## Finding the share of Zr replaced by Hf that sets the lattice parameter b of ZrS3 (single layer)

Which share of Zr replaced by Hf brings the lattice parameter b of ZrS3 (single layer) to 5.0141 Å within 0.0010 Å? Runs with PET-OMAD-S+D3(BJ) in UPET 0.3.1 answer this. The available settings are 0, 25, 50, 75 and 100 %. No other settings can be run.

We start at 75 %. The result is 4.9931 Å. That is too low. We need a second point to see the trend and choose 50 %. The result is 5.0005 Å. A straight line through the last two points gives about 4 %. The nearest available setting is 0 %. It yields 5.0148 Å. That is close enough to 5.0141 Å. The search stops after three runs.